Which pressure gives the lattice parameter c we want for CrMoO6 (P4/mmm)

This search looks for the pressure at which the lattice parameter c of CrMoO6 (P4/mmm) hits 7.265 Å to within 0.004 Å, using LDA as implemented in CP2K. Calculations can be done at 0, 2.5, 5 and 7.5 GPa, and at no other setting.

A first calculation at 0 GPa yields 7.316 Å. The value so far is too high. Since pressure usually shortens the lattice parameters, the next setting to try is 5 GPa, which gives 7.267 Å. That is close enough to 7.265 Å to count, so the search ends after two runs.